Among 14 tungsten vacancies, we look for one with a defect formation energy of 4.857 eV, to within 0.100 eV. Each candidate is calculated in turn with PBE+D3(BJ), using VASP. For each candidate the outward shift of the neighbours is known from earlier calculations, and the values are as follows.

```
candidate,crystal structure,defect,mean outward shift of neighbours (Å)
VWSe2S2,P-6m2,"W vacancy, cell of 23 atoms",-0.05
NbWSeS3,P3m1,"W vacancy, cell of 23 atoms",0.01
TaWSeS3,P3m1,"W vacancy, cell of 23 atoms",0.01
W2Mo2TeSe7,P3m1,"W vacancy (site 2 of 2), cell of 35 atoms",-0.01
W4Se5S3,P3m1,"W vacancy (site 2 of 4), cell of 35 atoms",-0.01
NbW2MoSe8,Pmm2,"W vacancy (site 1 of 2), cell of 23 atoms",-0.04
WTeSe,P-6m2,"W vacancy (next to 6 Te), cell of 23 atoms",-0.12
WTeS,P3m1,"W vacancy (site 1 of 4), cell of 35 atoms",-0.09
W2Se3S,P3m1,"W vacancy (next to 3 S and 3 Se), cell of 23 atoms",-0.02
NbWSe2S2,P3m1,"W vacancy, cell of 23 atoms",0.01
TaW3S8,Pmm2,"W vacancy (site 3 of 3), cell of 23 atoms",0.02
ZrWS4,P-6m2,"W vacancy, cell of 23 atoms",0.09
TaWS4,P-3m1,"W vacancy, cell of 35 atoms",0.02
TiWTe2S2,P-6m2,"W vacancy, cell of 23 atoms",0.03
```

Among tungsten vacancies, a larger outward shift of the neighbours has mostly gone with a higher defect formation energy in earlier results. We use this to decide which candidate to try.

1. The first candidate is the W vacancy in WTeSe, and its defect formation energy comes out as 2.434 eV.
2. The value falls short, so we go to the W vacancy in W2Mo2TeSe7, whose outward shift of the neighbours of -0.01 Å is larger. We obtain 4.821 eV.

With this crystal the target of 4.857 eV is met, and the search ends after two runs.